For ZrHf3N4 (Cmmm), which pressure gives a lattice parameter a of 6.421 Å within 0.003 Å? Calculations with PET-MAD-S 1.6 in UPET answer this. The run grid is fixed at 0, 1.5, 3 and 6 GPa. Points between these settings cannot be run.

First run, at 0 GPa: 6.437 Å.

Current result: too high. From physics, pressure usually shortens the lattice parameters. So the search moves to 1.5 GPa. Result: 6.422 Å.

The target was 6.421 Å. This result is within the tolerance, so the search stops.